The question here is at which biaxial strain in the (100) plane the in-plane stress of AlWMo2 (P2/m) reaches −2.710 GPa, within 0.500 GPa. We answer it with EAM calculations in LAMMPS. The available settings are limited to -1.6, -0.8, +0.8 and +1.6 %.

We start at +0.8 % and get 2.660 GPa. Our current value is too high, and more stretching needs more tensile stress. The search therefore moves to −0.8 %, which gives −2.731 GPa.

The result falls within the tolerance, so the search is finished after two runs. By interpolation between the runs, the setting for exactly −2.710 GPa is close to −0.794 %.